### Choice of strain along [0001] under uniaxial stress for a target minimum direct gap in GaInP2 (P3m1)

We look for the strain along [0001] under uniaxial stress at which GaInP2 (P3m1) has a minimum direct gap of 0.619 eV, within 0.005 eV. The runs use PBEsol in VASP. The set of settings for which results can be obtained is limited to -1, 0, +1 and +2 %.

Starting at 0 % gives 0.607 eV.

This is too low. One run does not show which way to go, so a second run is made at +1 %. It gives 0.576 eV.

The value moved away from the target. Turning to the other side, to −1 %, gives 0.619 eV.

The deviation from the target 0.619 eV is within the tolerance. The search ends here.

The complete sequence of runs is given in the following table.

| strain (%) | minimum direct gap (eV) |
|---|---|
| 0 | 0.607 |
| 1 | 0.576 |
| −1 | 0.619 |